## Finding the pressure at which Na8Ti3SnO12 (C2) reaches a given lattice parameter a

In this exercise we look for the pressure at which Na8Ti3SnO12 (C2) has a lattice parameter a of 5.24 Å, within 0.01 Å. The calculations are done with PET-MAD-S 1.6+D3(BJ) in UPET 0.3.1. Only the settings 0, 2, 4 and 8 GPa are open to calculation, so the search proceeds over this list alone.

The first run, at 0 GPa, gives 5.33 Å. So far the value is too high. Since pressure usually shortens the lattice parameters, the next setting should lie on the side that corrects this, and we therefore try 2 GPa, which gives 5.31 Å. The straight line through the two latest runs meets the target at about 9.0 GPa. Taking the nearest available setting, 8 GPa, we find 5.24 Å. The result lies within the tolerance, and the search for 5.24 Å is complete after three runs.